### Dependence of the lattice parameter c of W3Si4Ge2 (Cm) on the pressure

Calculations with r2SCAN, performed in VASP 6.6.1, are used to find the pressure at which W3Si4Ge2 (Cm) has a lattice parameter c of 9.696 Å, allowing a deviation of 0.006 Å. Calculations are available only at the settings 0, 2, 4 and 8 GPa.

The search begins at 0 GPa, where the result is 9.761 Å.
The value so far is too high. Since pressure usually shortens the lattice parameters, the next run used 2 GPa, which gave 9.730 Å.
A straight line fitted to the previous two runs crosses the target at about 4.2 GPa. The next calculation uses the closest available setting, 4 GPa, and yields 9.699 Å.
The result at 4 GPa, 9.699 Å, agrees with 9.696 Å within the tolerance, and the search stops after three runs.

All of the runs described so far are collected in the following table in the order in which they were made.

```
pressure (GPa)  c (Å)
0               9.761
2               9.730
4               9.699
```